Which of 9 crystals that contain strontium has a Fermi velocity of 5.0 ×10⁵ m/s, within 0.2 ×10⁵ m/s? The Fermi velocity is calculated with AM05 in SIESTA 5.4.2, one candidate at a time. For each candidate, the volume per atom from previous calculations is given in the table below.

| candidate | volume per atom (Å³) |
|---|---|
| SrHg (CsCl type) | 29.002 |
| SrCd (CsCl type) | 31.475 |
| SrLa (CsCl type) | 42.159 |
| SrLa (WC type) | 41.956 |
| SrLa (Cmmm) | 41.785 |
| SrLa (R-3m) | 42.077 |
| SrCuO2 (P4/mmm) | 13.088 |
| SrTl (CsCl type) | 33.287 |
| SrMg (CsCl type) | 35.249 |

The choice of candidates follows a trend seen in earlier results for crystals that contain strontium, where a larger volume per atom mostly goes with a lower Fermi velocity.

First, SrLa (WC type) is calculated. Its Fermi velocity is 2.4 ×10⁵ m/s. Since the value falls short of the target, a crystal with a smaller volume per atom is chosen next. This is SrCd, at 31.475 Å³, which gives 6.0 ×10⁵ m/s. A linear estimate based on the last two results points to a volume per atom of about 34.386 Å³, and SrMg, the nearest remaining candidate at 35.249 Å³, yields 5.0 ×10⁵ m/s. This lies inside the tolerance, which identifies this crystal as the one sought.